Target: an effective hole mass of 1.7 mₑ, with a tolerance of 0.1 mₑ, from a pool of 15 crystals of space group Pm. We calculate candidates one by one with PBEsol in VASP.

The table shows the band gap of every candidate, taken from earlier calculations.

```
candidate	band gap (eV)
TiSi2GeO8	1.35
Al2GaBP2N2	0.77
MgZn7S8	2.22
Al5InSb6	0.97
Mg3ZnCd4Te5Se3	0.88
Al8Sb3As2P3	0.57
Hf2SiGeO8	2.56
Y2ScAl2In3N8	1.40
Cd2SeS	0.67
Si2SnPbO8	0.81
YSc4AlIn2N8	0.83
Zn7HgTe8	0.79
Sr2SeSO6	3.72
Al4Ga4SbAs7	0.35
Cu2SeC2SN2	1.99
```

We can use what is known for crystals of space group Pm. In earlier results, those with a larger band gap mostly had a larger effective hole mass, so that is how we pick.

The first candidate is Al8Sb3As2P3, and its effective hole mass comes out as 0.2 mₑ. Since that is too low, we choose MgZn7S8, with a larger band gap of 2.22 eV, and obtain 0.4 mₑ. That is too low, so the next pick has a larger band gap: Sr2SeSO6, at 3.72 eV. It gives 2.7 mₑ. Too high. We move to a smaller band gap and take Hf2SiGeO8, with 2.56 eV, which gives 1.7 mₑ. That matches the target 1.7 mₑ within the tolerance, so this is the crystal we wanted.